The search looks for the pressure that brings the mean nearest-neighbour distance of Al2CoNi (P4/mmm) to 2.450 Å within 0.001 Å, using PET-OMAD-S calculations in UPET. The available settings are 0, 1.5, 3, 4.5 and 6 GPa. Runs at other settings are not possible.

At 0 GPa, the first calculation gives 2.457 Å. With the value too high, the search moves toward 3 GPa because pressure usually brings the atoms closer together. That run gives 2.443 Å.

Drawing a straight line through the last two runs puts the target at about 1.5 GPa. The run at 1.5 GPa, nearest to it, gives 2.450 Å. The tolerance is met, which completes the search after three runs.